Maximum zone-centre phonon frequency without LO shift across crystals of space group P-6m2

Goal: find, among 11 crystals of space group P-6m2, a crystal whose maximum zone-centre phonon frequency without LO shift is 279 cm⁻¹ within 20 cm⁻¹. Calculations use PBEsol in VASP 6.6.1, one candidate at a time.

Mean nearest-neighbour distances for each candidate, from earlier calculations:

| candidate | mean nearest-neighbour distance (Å) |
|---|---|
| W2MoN3 | 2.161 |
| Mg2PBr | 2.647 |
| InAu2Sb | 2.801 |
| BaAlSn | 3.004 |
| Nb2AsP | 2.545 |
| YNbSN2 | 2.185 |
| Tl3Br2Cl | 3.225 |
| Sc2InCuO4 | 2.017 |
| HfTaN2 | 2.207 |
| KZnAs | 2.788 |
| CaLiAs | 2.690 |

Among crystals of space group P-6m2, a larger mean nearest-neighbour distance has mostly gone with a lower maximum zone-centre phonon frequency without LO shift in earlier results, so the choice is made with that in mind.

1. The search starts with W2MoN3, whose maximum zone-centre phonon frequency without LO shift comes out at 501 cm⁻¹.
2. With the value too high, Nb2AsP comes next for its larger mean nearest-neighbour distance of 2.545 Å, and it gives 370 cm⁻¹.
3. The two most recent results, joined by a straight line, point to a mean nearest-neighbour distance of roughly 2.812 Å. InAu2Sb, with 2.801 Å, is the nearest remaining candidate, and its calculation gave 163 cm⁻¹.
4. The linear estimate from the last two results is a mean nearest-neighbour distance of about 2.658 Å. Of the crystals left, Mg2PBr, at 2.647 Å, is nearest, and it gives 272 cm⁻¹.

That matches the target within tolerance, and the search ends with this crystal.